# A target substitution energy among sulfur-doped crystals

The task is to find, among 14 sulfur-doped crystals, one with a substitution energy of 4.5 eV, give or take 0.3 eV. Each candidate is calculated in turn with PBE in CP2K.

The distance to the site's neighbours of every candidate is known from previous calculations. Here they are.

| candidate | crystal structure | defect | mean distance to neighbours (Å) |
|---|---|---|---|
| Al2SbAs | P-4m2 | S-doped, cell of 32 atoms | 2.522 |
| Ga3AsP2 | P3m1 | S-doped, cell of 24 atoms | 2.515 |
| Si3Ge3N8 | P-6 | S-doped, cell of 28 atoms | 2.152 |
| Ta2NbN3 | P-6m2 | S-doped, cell of 24 atoms | 2.350 |
| Si4Ge3C | Amm2 | S-doped, cell of 32 atoms | 2.703 |
| La4BiSb3 | Pm-3m | S-doped, cell of 32 atoms | 3.157 |
| HfTaPtSe6 | – | S-doped, sheet, cell of 27 atoms | 2.487 |
| Ge2SnTe2Se | P3m1 | S-doped, cell of 24 atoms | 2.539 |
| Y2PCl3 | P4/mmm | S-doped, cell of 24 atoms | 2.822 |
| Ge3N4 | I-43d | S-doped, cell of 28 atoms | 2.275 |
| Si5GeN8 | Pm | S-doped, cell of 28 atoms | 2.218 |
| OsSe2 | Pa-3 | S-doped, cell of 24 atoms | 2.450 |
| In3AsPN | P3m1 | S-doped, cell of 24 atoms | 2.743 |
| Al3SbAs2 | I-4m2 | S-doped, cell of 30 atoms | 2.471 |

Earlier results for sulfur-doped crystals show a pattern. Those with a larger distance to the site's neighbours mostly have a lower substitution energy. That helps steer the search.

We start with S-doped Al2SbAs. The calculation gives 0.4 eV. The result falls short. We turn to a crystal with a smaller distance to the site's neighbours: S-doped Si3Ge3N8, at 2.152 Å. Its result is 4.2 eV. This crystal is the one the search was looking for.